# Tuning the minimum direct gap of MgZn3Cd2O6 (Cm) through the pressure

The question addressed by these HSE06@PBE calculations in GPAW is at which pressure the minimum direct gap of MgZn3Cd2O6 (Cm) equals 2.265 eV, within a tolerance of 0.008 eV. Structural relaxation was carried out in advance with r2SCAN, and the values were calculated for those structures. Runs can be performed at 0, 5, 10 and 15 GPa, and at no settings in between.

The first run, at 5 GPa, gives 2.163 eV.

The first value lies below the target, but with only one point the direction is unclear. A second run at 15 GPa gives 2.265 eV. That value is close enough to the target of 2.265 eV, and no further runs are needed.